At which pressure does the lattice parameter a of VCo2MoSi2 (P-4m2) reach 3.884 Å within 0.002 Å? Determined by calculations with SevenNet-l3i5 in SevenNet. The available settings are limited to 0, 1.5, 3, 4.5 and 6 GPa.

First run at 0 GPa gives 3.893 Å. Current value: too high. Because pressure usually shortens the lattice parameters, the search moves to 1.5 GPa and obtains 3.883 Å. That matches 3.884 Å within tolerance, and the search stops here, after two runs.